This entry searches 13 crystals of space group Pnma for one whose band gap is 2.9 eV to within 0.1 eV. Candidates are calculated one after another with AM05, using SIESTA. All structures were first relaxed with PBE, and the properties were then calculated on those geometries. For each candidate, the table gives the mean atomic mass, which is known in advance.

```
candidate,mean atomic mass (u)
TiO2,26.6
TiPtSi,90.3
PbZrO3,69.3
WP,107.4
LaCrO3,47.8
SiGe,50.4
ZrPtSi,104.8
PtSi,111.6
BaZrS3,64.9
NiSi,43.4
LuCrO3,55.0
HfPtSi,133.9
La2TiO5,50.7
```

Within crystals of space group Pnma, previous results suggest that a higher mean atomic mass usually comes with a smaller band gap, so the mean atomic mass serves as a guide. The crystal PtSi comes first, and its band gap turns out to be 0.0 eV. As the result is too low, the search moves to a lower mean atomic mass and takes TiO2 (26.6 u), which comes out at 2.9 eV. This result lies within the tolerance, and the crystal is the one sought.